# Finding the biaxial strain in the (010) plane at which BN (Fmm2) reaches a target volume per atom

The question is at which biaxial strain in the (010) plane the volume per atom of BN (Fmm2) reaches 9.09 Å³, within 0.03 Å³. This can be answered with calculations using rev-vdW-DF2 in VASP 6.6.1. The set of settings is fixed at -1.5, -0.75, 0, +0.75 and +1.5 %, and runs outside that set are not possible.

At -1.5 % the result is 8.67 Å³. So far the result is too low, and because stretching a crystal usually gives it more volume, the search moves to -0.75 %. That run gives 8.81 Å³. From a straight line through the two most recent results, the target should be at about +0.75 %. The run at +0.75 %, as close as possible to that, gives 9.09 Å³. That is within tolerance of the target, so the search stops here.

The full list of runs, in the order they were carried out, is below.

```
strain (%)	volume per atom (Å³)
-1.5	8.67
-0.75	8.81
0.75	9.09
```